Which of 13 crystals that contain nitrogen reaches a density of 8.4 g/cm³, within 0.2 g/cm³? To answer this, I computed the density of one candidate at a time with PBEsol in VASP 6.6.1. The table below gives the known mean atomic mass of every candidate.

| candidate | structure | mean atomic mass (u) |
|---|---|---|
| ZrNb2N3 | I4/mmm | 53.18 |
| NbCrSi4N6 | P-3m1 | 28.44 |
| Ru4N3 | I4/mmm | 63.76 |
| HfTi2N3 | Immm | 52.71 |
| YScAl3N5 | Cm | 28.48 |
| Hf2Ti2CN | I-4m2 | 79.79 |
| Sc4Al3GaIn2N10 | Cm | 35.01 |
| Sc3AlN4 | Imm2 | 27.23 |
| Al5B3N8 | Cm | 17.46 |
| Zr2HfSi3N8 | P1 | 39.80 |
| Sc2In2BN5 | R3m | 40.04 |
| Ga2In4Sb5N | P3m1 | 101.79 |
| Ti3NbMoN5 | I4mm | 40.25 |

Within crystals that contain nitrogen, earlier calculations show that the density mostly rises together with the mean atomic mass, such that a higher mean atomic mass means a higher density. The search followed this trend.

My first calculation was for Al5B3N8, giving 3.3 g/cm³. Since the result is below the target, the next candidate was Ru4N3, with a higher mean atomic mass of 63.76 u. This gave 10.2 g/cm³. A linear estimate from the last two results places the target near a mean atomic mass of 51.68 u. The nearest remaining candidate is HfTi2N3, with 52.71 u, which gave 8.7 g/cm³. The value exceeds the target. I therefore chose a candidate with a lower mean atomic mass, namely Ti3NbMoN5 (40.25 u), and obtained 6.9 g/cm³. After four runs, the search ends without a match. The results so far, together with the rule that guided the search, place the wanted crystal at a mean atomic mass between 40.25 u and 52.71 u, yet none of the untried candidates falls in that interval. The closest value I obtained was 8.7 g/cm³, for HfTi2N3.